Which of these 12 films with (110) faces has an ionisation energy of 3.77 eV, within 0.10 eV? We'll check them one by one, using revTPSS in VASP 6.6.1. One thing to know: the crystal structures came from an earlier relaxation with PBE. First, the band gap of each candidate. These come from earlier calculations.

| candidate | crystal structure | film | band gap (eV) |
|---|---|---|---|
| PbSe(110) | rock salt | 8.8 Å | 1.240 |
| MgCO3(110) | Pnma | 9.4 Å | 4.130 |
| YScInN3(110) | I4mm | 9.5 Å | 0.780 |
| YSc2GaN4(110) | – | 10 Å, Ga at the surface | 0.292 |
| TiPtSi(110) | half-Heusler | 10.4 Å | 0.176 |
| LiInTe2(110) | I-42d | 13.8 Å | 1.800 |
| HfC(110) | zinc blende | 14.3 Å | 0.236 |
| BN(110) | zinc blende | 6.4 Å | 2.284 |
| SiGe(110) | zinc blende | 9.9 Å, H-capped | 1.083 |
| InN(110) | zinc blende | 8.9 Å | 0.456 |
| YSc2In2N5(110) | I4mm | 7.0 Å | 0.446 |
| YSc2AlN4(110) | – | 10 Å, Al at the surface | 0.436 |

We look at earlier results for films with (110) faces. Those with a larger band gap mostly show a higher ionisation energy. So we choose with that in mind.

The first run is PbSe(110), and it gives 4.72 eV. The value is too high, so we move to a smaller band gap. We take HfC(110) (0.236 eV) and get 3.10 eV. From the last two points, a straight line gives a band gap of roughly 0.651 eV. YScInN3(110) is closest among the rest, at 0.780 eV. We get 3.68 eV. That does it. The value for YScInN3(110) is 3.68 eV, within range of 3.77 eV.